**NbN (NiAs type): finding the biaxial strain in the (0001) plane that gives a target maximum zone-centre phonon frequency without LO shift**

At which biaxial strain in the (0001) plane does the maximum zone-centre phonon frequency without LO shift of NbN (NiAs type) come to 637.79 cm⁻¹, within 0.40 cm⁻¹? This is determined here by calculations with PBE, carried out in SIESTA. Only the settings -1, -0.5, 0, +0.5 and +1 % were available for the runs.

The first run, at +1 %, gives 633.67 cm⁻¹.

The opening run sat at one end of the available settings, and the value it produced was too low. The remaining candidates all lie on one side, so 0 % comes next. Its result is 634.98 cm⁻¹.

The last step brought the value closer but not far enough, so -0.5 % is tried next, with a result of 637.83 cm⁻¹.

The value is close enough to the target, and the search ends after three runs.

If one interpolates between the runs, 637.79 cm⁻¹ is obtained exactly at approximately -0.493 %.

All runs are collected in the following table in the order in which they were carried out.

```
strain (%)  max. phonon at Γ, no LO shift (cm⁻¹)
1                                         633.67
0                                         634.98
-0.5                                      637.83
```